The task is to find, among 11 crystals that contain copper, a crystal whose minimum optical phonon frequency is 161.62 cm⁻¹ to within 6.00 cm⁻¹. Candidates are computed one by one with r2SCAN in GPAW 26.7.0. The bulk modulus of each candidate is known from earlier calculations and is listed below.

```
candidate,structure,bulk modulus (GPa)
GaCuHg2Te4,I-4,46.7
AlCd2CuTe4,I-42m,47.4
Li2CuPb,F-43m,50.2
Li2CuSn,F-43m,56.6
AlCuRu,half-Heusler,157.1
CuAu3,Cu3Au type,155.6
AlGaCu,half-Heusler,104.3
NaCuSe,P4/nmm,46.6
NbCu3Te3Se,R3m,35.5
NaCuS,P4/nmm,55.1
Cu3Pt2,P-3m1,160.0
```

In earlier results for crystals that contain copper, candidates with a higher bulk modulus have mostly had a higher minimum optical phonon frequency, which points the search in a useful direction.

1. For the first candidate, NaCuSe, the calculation gives 45.97 cm⁻¹.
2. The result lies below the target. We therefore move to AlCuRu, with a higher bulk modulus of 157.1 GPa, and obtain 217.41 cm⁻¹.
3. The value exceeds the target, so we turn to a crystal with a lower bulk modulus. For AlGaCu, at 104.3 GPa, the result is 192.70 cm⁻¹.
4. To bring the value down, we pick Li2CuSn, whose bulk modulus of 56.6 GPa is lower. This yields 136.67 cm⁻¹.

The search ends without a match. On the results so far and the rule guiding the search, the crystal sought should have a bulk modulus between 56.6 GPa and 104.3 GPa, yet none of the untried candidates falls in that range. The closest result was that of Li2CuSn, at 136.67 cm⁻¹.